### Search over biaxial strain in the (0001) plane for a set mean nearest-neighbour distance in Bi2Sb4Te9 (P-3m1)

For Bi2Sb4Te9 (P-3m1), at which biaxial strain in the (0001) plane does the mean nearest-neighbour distance come to 3.0349 Å within 0.0020 Å? This is settled by PBE+D3(BJ) calculations in GPAW. We can run at -4.5, -3, -1.5 and 0 % and at no other settings.

The first run, at 0 %, gives 3.0530 Å. Because stretching a crystal usually moves its atoms apart, and the current value is too high, -3 % is the setting to try next. It gives 3.0290 Å.

Since the results at -3 % and 0 % bracket the target, we try -1.5 %, which lies between them, and get 3.0392 Å. Closing this one unmatched. -1.5 % is the closest result (3.0392 Å), but like its neighbour it sits outside the tolerance. Since 3.0349 Å lies between the results for -3 % and -1.5 %, a straight-line estimate puts it at about -2.1 %.